A wanted elastic constant C11 among crystals of space group Pm-3m

Here, 10 crystals of space group Pm-3m are candidates. One of them should have an elastic constant C11 of 134.61 GPa, within 20.00 GPa. The candidates are calculated one by one with r2SCAN+rVV10, using VASP 6.6.1. Earlier work provides volume per atom for each candidate, as listed in the following table.

```
candidate  volume per atom (Å³)
Hf3NbO8                    10.5
Sc3PbB                     20.4
Fe4N                       10.9
Sn                         28.2
TiO                        11.1
La3InO                     26.0
Ca3PN                      20.7
LaB6                       10.2
HfRh3B                     13.7
NbO                        12.4
```

Earlier results are available for crystals of space group Pm-3m. They show that those with a larger volume per atom mostly have a lower elastic constant C11, and the candidates are chosen accordingly.

1. The first choice is Fe4N, with a result of 314.73 GPa.
2. The value is too high. The next candidate, Sc3PbB, has a larger volume per atom (20.4 Å³). For it, 200.48 GPa is obtained.
3. The last two results are joined by a straight line. It meets the target near a volume per atom of 25.9 Å³. So La3InO is taken, at 26.0 Å³, and gives 133.11 GPa.

The crystal sought has therefore been found.